**Search for a target Debye temperature among crystals that contain lithium**

For 9 crystals that contain lithium, the question is which one reaches a Debye temperature of 650.72 K within 10.00 K. One candidate after another is calculated with MACE-MPA-0+D3(BJ), using MACE. For each candidate, the volume per atom is known from earlier calculations and is given here.

| candidate | structure | volume per atom (Å³) |
|---|---|---|
| LiInO2 | R-3m | 10.91 |
| LiNbSO | C2/m | 12.83 |
| LiNbO3 | R3c | 10.81 |
| NaLiY2S4 | P1 | 20.63 |
| NaLiN2O6 | R-3 | 11.20 |
| Li2NbSbO6 | R-3 | 10.72 |
| NaLiIn2Se4 | I-4 | 27.82 |
| RbLiNb2O6 | R3 | 16.08 |
| LiGa2AgSe4 | I-4 | 23.74 |

Earlier results for crystals that contain lithium show that those with a larger volume per atom mostly have a lower Debye temperature, and this guides the choice.

The first candidate is LiGa2AgSe4, with a calculated Debye temperature of 203.92 K.

Too low a result leads to Li2NbSbO6, a candidate with a smaller volume per atom (10.72 Å³). The calculation gives 645.13 K.

That crystal meets the target of 650.72 K, and the search stops here.